PBE+D3(BJ) calculations in SIESTA 5.4.2 locate the number of layers that gives SnO (Pmn2_1) a minimum direct gap of 2.769 eV, within 0.040 eV. We can run calculations only at 1, 2, 3 and 4 layers.

The first run, at 3 layers, gives 2.047 eV.

That lies below the target. One run cannot show which way to move, so the next run goes to 1 layer and gives 2.784 eV.

That result meets the tolerance, and the search ends after two runs.